Finding the biaxial strain in the (001) plane that gives CdS (zinc blende) the band gap we want

We want the biaxial strain in the (001) plane at which the band gap of CdS (zinc blende) reaches 0.619 eV, within 0.010 eV, and we find it with LDA calculations in FLEUR. The structures we start from come out of an earlier relaxation with PBEsol, not with the method used here. The runs are limited to 0, +1.5, +3 and +4.5 %, and nothing in between.

At 0 %, our first calculation gives 0.859 eV. Starting at an end of the range, we get a value that is too high. That leaves one direction to search in. +1.5 % comes next and gives 0.771 eV. A straight line through our last two results says about +4.1 %. We pick +4.5 %, the setting nearest to it, and get 0.624 eV. We are within the tolerance now, so we can stop. In total it takes three runs.

This table collects the runs described above, in the order we did them.

```
strain (%)  band gap (eV)
0                   0.859
1.5                 0.771
4.5                 0.624
```